# Finding the biaxial strain in the (001) plane at which ZrHfO4 (P-4m2) reaches a chosen density

The aim here is to find the biaxial strain in the (001) plane at which the density of ZrHfO4 (P-4m2) reaches 8.717 g/cm³, within 0.020 g/cm³. This is done with calculations using PBEsol in VASP 6.6.1. Calculations can only be carried out at the following settings: -3, -2, -1 and 0 %.

A first run is made at 0 %, and it gives 8.440 g/cm³. The current result is too low. From physics it is known that stretching a crystal usually lowers its density. Following this, the next run used -2 % and gave 8.704 g/cm³. This is within the tolerance of the target, so the search ends here.